**Searching crystals of space group Cmcm that contain oxygen for a chosen formation energy**

Which of 11 crystals of space group Cmcm that contain oxygen has a formation energy of -1.23 eV/atom, within 0.08 eV/atom? We calculate the formation energy with r2SCAN+D3(BJ)-ATM in the unnamed plane-wave code, one candidate at a time.

From earlier calculations, the candidates have the following values of volume per atom.

```
candidate	volume per atom (Å³)
MgTi2O5	11.27
MgZr2O5	13.40
AsPO4	12.01
SrPdS2O	18.44
CaSO4	12.55
VPO4	10.66
BaZnSO	19.28
NbPO4	10.94
TaPO4	10.87
CaPdS2O	17.23
BaPdS2O	20.02
```

Earlier results for crystals of space group Cmcm that contain oxygen show that those with a larger volume per atom mostly have a higher formation energy. We use this to guide the choice of the next candidate. A first calculation for CaSO4 gives -2.45 eV/atom. Too low. The next choice is SrPdS2O, with a larger volume per atom of 18.44 Å³, and it yields -1.20 eV/atom. The search ends here, as this crystal matches what we were looking for.